# Determination of the pressure at which SnS2 (CdI2 type) attains a target basal-plane phonon-limited electron mobility at 300 K

The aim was to find the pressure for which the basal-plane phonon-limited electron mobility at 300 K of SnS2 (CdI2 type) equals 97.8 cm²/(V s) to within 1.0 cm²/(V s). To this end, PBE+D3(BJ) calculations were run with Quantum ESPRESSO 7.5. The mobility also draws on other calculations: HSE06 bands from VASP, and GGA electron–phonon couplings from Quantum ESPRESSO. Calculations can be performed only at the following settings: 0, 0.5, 1 and 1.5 GPa.

Initially, 0 GPa was used, and 78.1 cm²/(V s) was obtained. A value below the target was obtained in the first run, which used a setting at one end of the range. The search is therefore continued on the one remaining side, with 1 GPa. The result is 98.0 cm²/(V s). The search was concluded at 1 GPa, where 98.0 cm²/(V s) meets the target of 97.8 cm²/(V s). Altogether, two runs were needed.